Searching among crystals that contain antimony for a wanted elastic constant C11

Among 10 crystals that contain antimony, one with an elastic constant C11 of 75.20 GPa is wanted. Results within 3.00 GPa count as a match. The elastic constant C11 comes from MACE-MPA-0+D3(BJ) calculations in MACE 0.3.16, done for one candidate after another.

Earlier calculations provide the mean nearest-neighbour distance of all candidates. These values are listed below.

| candidate | mean nearest-neighbour distance (Å) |
|---|---|
| In4SbAs2P (P3m1) | 2.637 |
| Zn2SbI (P3m1) | 2.637 |
| Ga4In3Sb4As3 (R3m) | 2.598 |
| Al4GaSb4P (R3m) | 2.559 |
| Al4SbAsP2 (R3m) | 2.402 |
| GaSbI3Cl3 (P3) | 2.582 |
| Al4SbAsP2 (P-42m) | 2.417 |
| In4SbAsP2 (P-42m) | 2.620 |
| Ga4SbAsP2 (P-42m) | 2.422 |
| Al2GaInSb4 (P-42m) | 2.681 |

We use a trend to guide the search. For crystals that contain antimony, earlier results link a larger mean nearest-neighbour distance to a lower elastic constant C11 in most cases.

1. The first crystal to be calculated is Ga4SbAsP2. It gives 107.43 GPa.
2. The value lies above the target. A crystal with a larger mean nearest-neighbour distance is therefore next. This is Al4GaSb4P, at 2.559 Å. The result is 104.48 GPa.
3. The last result is above the target. So I looked for a larger mean nearest-neighbour distance. In4SbAs2P has a mean nearest-neighbour distance of 2.637 Å and gives 81.99 GPa.
4. Following a linear estimate, the target should lie at a mean nearest-neighbour distance of about 2.661 Å. No remaining crystal is closer to this than Al2GaInSb4, at 2.681 Å. Its result is 73.45 GPa.

The target of 75.20 GPa is met within the tolerance. The search over crystals took four runs.